Task: find the biaxial strain in the (001) plane at which the mean nearest-neighbour distance of TlPbI3 (Cmcm) reached 3.3067 Å, within 0.0010 Å. Calculations were run with r2SCAN in VASP 6.6.1. Settings available for the runs: 0, +1.2, +2.4 and +3.6 %. Nothing in between could be run.

The first run, at 0 %, gave 3.2847 Å. The value so far was too low. Since stretching a crystal usually moves its atoms apart, the next run used +1.2 %, on the side this pointed to, and gave 3.2916 Å. Fitting a straight line to the last two runs gave about +3.8 %. The closest setting on hand, +3.6 %, was run next and gave 3.3062 Å. This result was close enough to the target of 3.3067 Å, within the tolerance, and the search was finished.

The full list of runs, in order of execution, is given below.

| strain (%) | mean nearest-neighbour distance (Å) |
|---|---|
| 0 | 3.2847 |
| 1.2 | 3.2916 |
| 3.6 | 3.3062 |